The question is at which strain along [001] under uniaxial stress the minimum direct gap of La2Zr2O7 (Fd-3m) reaches 4.504 eV, within 0.008 eV. I answered it with r2SCAN calculations in VASP 6.6.1. Keep in mind that runs are only possible at 0, +1.5, +3 and +4.5 %, so the answer has to be one of those settings.

First run: 0 %, giving 4.525 eV. That first value was too high, and because it came from the setting at the edge of the range, there's just one direction left to try. +3 % came next and gave 4.437 eV. The results at 0 % and +3 % bracket the target. Running at +1.5 %, between the two, gives 4.484 eV. The target of 4.504 eV falls between the results for 0 % and +1.5 %, two neighbouring settings, yet neither one is close enough. +1.5 % comes nearest at 4.484 eV. Interpolating linearly between them puts the target at roughly +0.8 %.